This section searches 12 crystals that contain hafnium for a band gap of 4.5 eV, within 0.2 eV. Each candidate is calculated in turn with PBEsol in the unnamed plane-wave code.

For every candidate, the mean atomic mass is already known. It is given in the table below.

| candidate | structure | mean atomic mass (u) |
|---|---|---|
| ZrHf2CN2 | P-3m1 | 81.37 |
| Ba2CaHf3O9 | P-3m1 | 66.28 |
| Hf6Ge7Pb2C | P3m1 | 125.36 |
| HfSi4Ge3O16 | P1 | 31.86 |
| HfNbC2 | P4/mmm | 73.85 |
| HfTa3C4 | P4/mmm | 96.17 |
| Zr4HfO10 | R-3m | 46.89 |
| HfTi3O8 | Amm2 | 37.51 |
| HfTiSi4N8 | Pm | 32.20 |
| HfGeO4 | I4_1/amd | 52.52 |
| HfTi3Se8 | Cm | 79.49 |
| MgSc2HfO6 | P-3m1 | 38.87 |

For crystals that contain hafnium, earlier results link mean atomic mass and band gap. A higher value of one mostly comes with a lower value of the other. The choice of candidates follows this.

Ba2CaHf3O9 is calculated first. It gives 3.6 eV. The target is higher than this. A lower mean atomic mass is needed. HfGeO4, with 52.52 u, yields 4.2 eV. The last two results define a straight line. It reaches the target at a mean atomic mass of about 45.64 u. Zr4HfO10 is nearest among those left, at 46.89 u, and it gives 3.4 eV. Contrary to the rule of thumb, Zr4HfO10 moved the result away from the target. Other factors besides the mean atomic mass play a part. The search goes on from here. To raise the result, a candidate with a lower mean atomic mass is needed. HfSi4Ge3O16, at 31.86 u, gives 4.4 eV. The tolerance is met. The search ends after four runs.